Search over biaxial strain in the (0001) plane for ScFeBi2O6 (R3). Goal: volume per atom = 13.29 Å³ within 0.02 Å³. Runs: PET-OMat-S, UPET 0.3.1. Runs are available only at -1, -0.5, 0, +0.5 and +1 %.

Run 1, at 0 %: 13.46 Å³.
-0.5 % was chosen next because stretching a crystal usually gives it more volume and the value so far is too high. It gives 13.38 Å³.
A line through the last two results gives about -1.06 %. Nearest setting is -1 %, result 13.30 Å³.
This is within the tolerance around the target of 13.29 Å³, so the search ends here after three runs.